The question was which of these 8 crystals that contain selenium has a minimum direct gap of 0.450 eV, give or take 0.030 eV. I ran the candidates one by one with PBEsol+D3(BJ) in VASP. I didn't relax the structures with the method used here. They had been relaxed with PBE+D3(BJ) beforehand. Here are the candidates with their known mean atomic masses:

| candidate | structure | mean atomic mass (u) |
|---|---|---|
| Al4Se3S3 | P2/m | 44.1 |
| InSe | R3m | 96.9 |
| GaSe | P-6m2 | 74.3 |
| Ga3Se2S | Cm | 66.5 |
| As4Se3S3 | Cm | 63.3 |
| Sb2TeSeS | P2/m | 96.4 |
| Al2TeSe | R3m | 65.1 |
| GeAsSe | Pnna | 75.5 |

I chose by mean atomic mass. In earlier results for crystals that contain selenium, crystals with a higher mean atomic mass mostly have a smaller minimum direct gap.

I started with InSe, which gave 0.221 eV.

The value was too low, so the next candidate needed a lower mean atomic mass. GeAsSe has 75.5 u. Its result was 1.266 eV.

From the last two results, a linear estimate suggests a mean atomic mass of about 92.2 u. So I ran Sb2TeSeS, whose mean atomic mass of 96.4 u is closest. That gave 0.387 eV.

The search came up empty after three runs. For a target of 0.450 eV, the results and the search rule say the mean atomic mass should lie between 75.5 u and 96.4 u. No untried candidate does. Sb2TeSeS was the closest, at 0.387 eV.